Let's find which share of S replaced by Te brings the lattice parameter a of PdPtSe2S2 (single layer) to 5.563 Å, within 0.020 Å. The calculations use r2SCAN in VASP. The set of possible runs is limited to 0, 25, 50, 75 and 100 %.

Our first setting is 25 %, and it gives 5.611 Å.

That's too high, but one run doesn't tell us which way to go, so we try 0 % next. It gives 5.563 Å.

Since this is within the tolerance of the target value, there is no need for another run.